Screening crystals of three elements for a target minimum direct gap

Which of 17 crystals of three elements has a minimum direct gap of 5.33 eV, within 0.20 eV? To answer this, the minimum direct gap of one candidate after another is calculated with revPBE in GPAW. Before these calculations, all structures were relaxed with PBEsol. The table below gives the known mean atomic mass of every candidate.

| candidate | mean atomic mass (u) |
|---|---|
| Zn2HgTe3 (I-4m2) | 119.02 |
| MgSiP2 (I-42d) | 28.58 |
| Ba2TiO4 (I4/mmm) | 55.22 |
| Al3AsP2 (P3m1) | 36.30 |
| TaNbO5 (I4mm) | 50.55 |
| ScTlSe2 (R-3m) | 101.82 |
| NaZnP (P4/nmm) | 39.78 |
| K2SeBr6 (Fm-3m) | 70.73 |
| MgSiP2 (Pna2_1) | 28.58 |
| Si2GeO6 (C222) | 24.98 |
| ZnHg2Te3 (C2) | 141.56 |
| ZnCd3F8 (Cmmm) | 46.22 |
| TlBiI4 (Cmmm) | 153.49 |
| HgPbS2 (R-3m) | 117.98 |
| Si2N2O (Cmc2_1) | 20.04 |
| Mg3AsP (Cmme) | 35.76 |
| Zn2CdO3 (P6_3mc) | 48.53 |

Earlier results for crystals of three elements show that those with a higher mean atomic mass mostly have a smaller minimum direct gap. This trend guides the choice of the next candidate.

1. The first candidate is Ba2TiO4, and its minimum direct gap comes out as 2.06 eV.
2. The value is below the target. The next candidate therefore has a lower mean atomic mass: Si2N2O, at 20.04 u, gives 5.28 eV.

Its result matches the target of 5.33 eV within the tolerance, so the search stops after two runs with this crystal.